Searching films that contain boron for a given electron affinity

This section looks for one among 9 films that contain boron with an electron affinity of 4.330 eV, within 0.020 eV. Candidates are calculated one at a time with HSE06@PBE in GPAW. The structures used here come from an earlier relaxation with PBEsol. The table below lists the band gap of each candidate. These values come from earlier calculations.

| candidate | crystal structure | film | band gap (eV) |
|---|---|---|---|
| GaBP2(11-20) | P3m1 | 3.5 Å | 1.98 |
| BP(110) | zinc blende | 6.4 Å | 1.46 |
| Al2B3N5(100) | C2 | 12.5 Å | 4.96 |
| TaBO4(110) | I4_1/amd | 13.2 Å | 5.34 |
| BC2N(110) | P222_1 | 5.1 Å | 2.48 |
| B3AsP2(110) | – | 10 Å, As at the surface | 1.28 |
| InBAsP(100) | Pmn2_1 | 7.4 Å | 1.77 |
| AlB3PN3(010) | Cm | 4.2 Å | 1.54 |
| BPC2(110) | – | 11 Å, B at the surface | 0.81 |

For films that contain boron, a larger band gap mostly goes with a smaller electron affinity. The search uses this as a guide.

1. The search starts with InBAsP(100). It gives 3.782 eV.
2. Since this is too low, BPC2(110) is chosen next. Its band gap, 0.81 eV, is smaller. It gives 4.372 eV.
3. By a linear estimate, the target needs a band gap of about 0.88 eV. Among the remaining crystals, B3AsP2(110) is closest (1.28 eV). It gives 4.316 eV.

This crystal is the one sought. The search took three runs.